This section describes a search among 12 films that contain germanium for an electron affinity of 4.4 eV, allowing 0.1 eV. Candidates are calculated one at a time with PBE in GPAW 26.7.0. For each candidate, the mean nearest-neighbour distance is already known from earlier calculations, and we list it below.

```
candidate       crystal structure                    film  mean nearest-neighbour distance (Å)
Ge5Te3SeS(010)                 Cm                   6.2 Å                               2.5732
Ge2N2O(110)                     –   9 Å, N at the surface                               1.7968
CsGeBr2Cl(010)                 Cm                  16.0 Å                               2.7294
Cu2GeO4(101)                I-42m                   4.1 Å                               1.8062
CsGeBr3(11-20)                R3m                  12.0 Å                               2.7965
ZrGeSO3(001)                    –  11 Å, S at the surface                               1.9346
Ge2SnPb(11-20)                R3m                   4.5 Å                               2.6956
Ge2Sn3O10(001)                  –  8 Å, Ge at the surface                               1.9149
ZnGeN2(11-20)                 R3m                   6.4 Å                               1.8649
MgGeO3(001)                  C2/m                   5.9 Å                               1.9117
SiGe2C(11-20)                P3m1                   3.6 Å                               1.9983
BaGeF6(11-20)                R-3m                   7.5 Å                               1.9554
```

The search is guided by a trend seen in earlier results for films that contain germanium, namely that those with a larger mean nearest-neighbour distance mostly have a smaller electron affinity.

For Cu2GeO4(101), the first candidate, the calculation yields 6.8 eV. This is too high, so the next candidate should have a larger mean nearest-neighbour distance. We take Ge5Te3SeS(010), with a mean nearest-neighbour distance of 2.5732 Å, and obtain 4.2 eV. The result lies below the target, and we therefore turn to a crystal with a smaller mean nearest-neighbour distance: SiGe2C(11-20), whose mean nearest-neighbour distance is 1.9983 Å. It gives 4.4 eV. This is close enough to the target of 4.4 eV, so this is the crystal we set out to find.